The task is to find the thickness of a film with (11-20) faces at which the density of states near the Fermi level of PtRu (WC type) reaches 1.37 states/eV per atom, within 0.02 states/eV per atom. This is determined by calculations with r2SCAN in VASP 6.6.1. Settings other than 4.1, 5.5, 6.9 and 8.2 Å cannot be run.

A first calculation at 4.1 Å yields 1.67 states/eV per atom.

The first run used a setting at one end of the range, and its result was too high. Only settings on one side of it remain, so 6.9 Å is run next. It gives 1.44 states/eV per atom.

Continuing in the same direction, a run at 8.2 Å gives 1.36 states/eV per atom.

At 8.2 Å, the value of 1.36 states/eV per atom meets the target. No further runs are needed.